Using PBE+D3(BJ) in VASP 6.6.1, we look for the biaxial strain in the (001) plane that brings the mean nearest-neighbour distance of ReMo3Se4S4 (Pm) to 2.4293 Å, within 0.0009 Å. We can run calculations at -2.4, -1.2, 0, +1.2 and +2.4 % and at no other settings.

We start at 0 %, which gives 2.4332 Å. The current value is too high. It is known that stretching a crystal usually moves its atoms apart, so -2.4 % is the sensible next step. The run at -2.4 % gives 2.4245 Å. From a straight line through the last two runs, the target should lie near -1.1 %. A run at -1.2 %, the nearest setting on offer, gives 2.4288 Å. The result lies within the tolerance, which ends the search after three runs.